The task is to find, among 9 crystals that contain selenium, one with a minimum direct gap of 0.86 eV, give or take 0.02 eV. Each candidate is calculated in turn with r2SCAN+D4 in VASP. These calculations start from structures relaxed with PBE+D3(BJ).

Before any calculation, the mean atomic mass of every candidate is at hand:

```
candidate    structure  mean atomic mass (u)
Ga3InSe4          P3m1                    80
InSb3Te3Se3         Cm                   110
InSbSe3            R3m                    95
BiSb3Te3Se3        R3m                   119
Ga3InTeSe3        P3m1                    86
Ga2In4Se5S          Cm                    85
In3TeSeS            Cm                    97
Al4TeSe2S          R3m                    53
Bi4Se5S           C2/m                   126
```

For crystals that contain selenium, the mean atomic mass and the minimum direct gap tend to move in opposite directions. Earlier results show that a higher mean atomic mass mostly means a smaller minimum direct gap. The search follows that hint. Starting with BiSb3Te3Se3, we get 0.19 eV. The result falls short. We turn to a crystal with a lower mean atomic mass: Ga3InTeSe3, at 86 u. Its result is 0.76 eV. Following a straight line through the last two points leads to a mean atomic mass of about 80 u. Among the remaining crystals, Ga3InSe4 is closest, at 80 u. It yields 0.99 eV. The last two results define a straight line. It reaches the target at a mean atomic mass of roughly 83 u. Ga2In4Se5S, at 85 u, is the nearest candidate left, and it gives 0.86 eV. This crystal is the one the search was looking for.